Suppose we want the minimum direct gap of SiO2 (P6_222) to be 7.68 eV, within 0.01 eV. At which strain along [0001] under uniaxial stress does this happen? We find out through calculations with HSE06@PBE, run in GPAW. The structures used here were not relaxed with the same method but had been relaxed beforehand with r2SCAN. Only -1, 0, +1 and +2 % are available as settings for the runs, and any answer must be chosen from among them.

To get started, we calculate at +2 % and obtain 7.62 eV. Since the first run sat at the edge of the available settings and its value was too low, all remaining candidates lie on one side. Of these, +1 % comes next, and it gives 7.68 eV. This is close enough to 7.68 eV to count as a match, so no further runs are needed. In total we made two runs.